To find the pressure at which MgO (rock salt) has a minimum direct gap of 7.11 eV, within 0.04 eV, a series of HSEsol calculations was run in VASP 6.6.1. All crystals were first relaxed with PBEsol, and the calculations were then performed on the relaxed structures. Runs can be performed at 0, 3, 6 and 12 GPa, and at no settings in between.

Starting from 6 GPa, the first result is 6.79 eV. The value is below the target. Since one run alone does not indicate the direction, a second calculation follows at 0 GPa, yielding 6.41 eV. According to a straight line through the previous two runs, the target lies at about 11.1 GPa. At 12 GPa, the setting closest to this, the calculation gives 7.14 eV. The value is close enough to the target, and the search ends after three runs.